Finding the pressure that gives NiCu (WC type) a set lattice parameter c

LAMMPS calculations with EAM guide the search. The target is a lattice parameter c of 4.19 Å for NiCu (WC type), within 0.01 Å. We vary the pressure. The runs exist for 0, 2.5, 5 and 7.5 GPa, and for no other settings.

The search starts at 0 GPa, with a result of 4.22 Å. Our current result is too high. Because pressure usually shortens the lattice parameters, we choose 5 GPa next. That run gives 4.16 Å.

Fit a straight line to the last two points. It predicts the target at about 2.5 GPa. At 2.5 GPa, the nearest setting, we obtain 4.19 Å. This is close enough. We end the search here.

The table below gives the runs in the sequence they were made.

```
pressure (GPa),c (Å)
0,4.22
5,4.16
2.5,4.19
```